The aim is to find, among 15 crystals of three elements, one with an effective electron mass of 0.25 mₑ, within 0.03 mₑ. We calculate the effective electron mass for one candidate at a time with PBEsol in Elk. Before these calculations, all structures had been relaxed with PBE.

Earlier calculations have already provided the minimum direct gap for all candidates. They are:

| candidate | minimum direct gap (eV) |
|---|---|
| Y2SeO2 (P-3m1) | 2.33 |
| YAlO3 (P3m1) | 2.83 |
| ScH2F (P4/mmm) | 2.04 |
| Ga2CS (P3m1) | 0.95 |
| GaInP2 (R3m) | 0.46 |
| K2Sn2O3 (R-3m) | 1.17 |
| B2PN (P-4m2) | 0.36 |
| ScInN2 (P4/nmm) | 0.57 |
| NaYF4 (R-3m) | 6.67 |
| B2PN (P3m1) | 0.89 |
| HfPtSi (half-Heusler) | 2.10 |
| Al3As2P (P3m1) | 1.93 |
| YInN2 (P4/nmm) | 0.73 |
| Al2AsP (R3m) | 2.04 |
| TiNiSi (half-Heusler) | 1.29 |

In earlier results for crystals of three elements, the ones with a larger minimum direct gap have mostly had a larger effective electron mass too. We use this to pick the next candidate. We start with YAlO3, which gives 0.38 mₑ. Since that is too high, we pick HfPtSi, whose minimum direct gap is smaller at 2.10 eV. Its result is 1.04 mₑ. With HfPtSi, the result moved away from the target instead of toward it. The minimum direct gap isn't all that counts, so we go on with the search. Since that is too high, we pick B2PN (P-4m2), whose minimum direct gap is smaller at 0.36 eV. Its result is 0.26 mₑ. This is the crystal the search was after, found after three runs.